### Worked example: finding the biaxial strain in the (010) plane at which LaAsP2 (C2/m) reaches a chosen density of states near the Fermi level

The task: find the biaxial strain in the (010) plane at which LaAsP2 (C2/m) has a density of states near the Fermi level of 0.339 states/eV per atom, give or take 0.005 states/eV per atom. Each trial is a PBEsol calculation run in Quantum ESPRESSO. Only the settings -3, -1.5, 0, +1.5 and +3 % are open to us, so we work with these.

We start at 0 %. The result is 0.378 states/eV per atom. That is too high. From one run we cannot tell which way to go, so we try -1.5 % next. It gives 0.359 states/eV per atom. From the last two results, a straight line suggests about -3.1 %. So we try -3 %, the nearest available setting. The result is 0.341 states/eV per atom. The result falls within the tolerance, so the search is finished after three runs.